Selecting from sheets that contain selenium by electron affinity

Problem: which of the 15 sheets that contain selenium has an electron affinity of 4.61 eV, to within 0.07 eV? The electron affinity is calculated with PBEsol in VASP, one candidate at a time.

From earlier calculations, the band gaps of the candidates are as follows.

| candidate | band gap (eV) |
|---|---|
| TaReSe4 | 1.22 |
| Sc2ZnSe4 | 0.99 |
| SnAsSe | 1.72 |
| Hf2Sn2Se5S3 | 0.79 |
| ZrHfSe3S | 0.36 |
| Nb2MoSe3S3 | 0.17 |
| Zr2Hf4Se11S | 0.40 |
| CdBiSe2Cl | 0.76 |
| SrPSe3 | 2.18 |
| Al7GaTe4Se4 | 1.41 |
| Ge3Sn3Se8S4 | 0.31 |
| Zr3HfSe6S2 | 0.36 |
| BiSb3Te2Se2S2 | 0.58 |
| HfSn3Se4S4 | 0.34 |
| In12TeSe10S | 1.69 |

We are guided by earlier results for sheets that contain selenium: where the band gap is larger, the electron affinity is mostly smaller.

Starting with Al7GaTe4Se4, the calculated electron affinity is 3.76 eV.

Below target, so the next candidate has a smaller band gap. This is BiSb3Te2Se2S2, at 0.58 eV, giving 4.60 eV.

The result agrees with the target of 4.61 eV within the tolerance, so this is the crystal sought.